Among 12 crystals of three elements, we looked for a formation energy of -1.059 eV/atom, within 0.050 eV/atom. The formation energy was computed with r2SCAN in GPAW 26.7.0 for one candidate at a time.

We list below the mean nearest-neighbour distance of each candidate. The values come from earlier calculations.

| candidate | mean nearest-neighbour distance (Å) |
|---|---|
| KTaS3 (R3m) | 2.5000 |
| TaAlS4 (I4_1md) | 2.3652 |
| Cu5AgSn2 (Pmm2) | 2.6538 |
| AlBN2 (P3m1) | 1.6412 |
| W2GeSn3 (Cm) | 2.7865 |
| Au4PbBi (F-43m) | 3.0159 |
| Ti3VSi4 (Pmmm) | 2.5706 |
| Ta3Si4Ge2 (Fmm2) | 2.6933 |
| TaCo2Ru (P4/mmm) | 2.6212 |
| HfTaSi (P3_212) | 2.7910 |
| ZnGeO3 (R3c) | 1.8955 |
| Si5GeC4 (Imm2) | 1.9475 |

We guided the choice by a trend seen in earlier results for crystals of three elements. Those with a larger mean nearest-neighbour distance mostly show a higher formation energy.

We began with Ti3VSi4, which gives -0.467 eV/atom. The result exceeds the target. Si5GeC4, with its smaller mean nearest-neighbour distance of 1.9475 Å, gives -0.004 eV/atom. With Si5GeC4, the value moved away from the target. The mean nearest-neighbour distance is therefore not all that matters, and we continued the search. To lower the result, we chose AlBN2, whose mean nearest-neighbour distance is smaller (1.6412 Å). This gives -1.079 eV/atom. The result lies within the tolerance. This crystal is the one sought for a target of -1.059 eV/atom, found after three runs.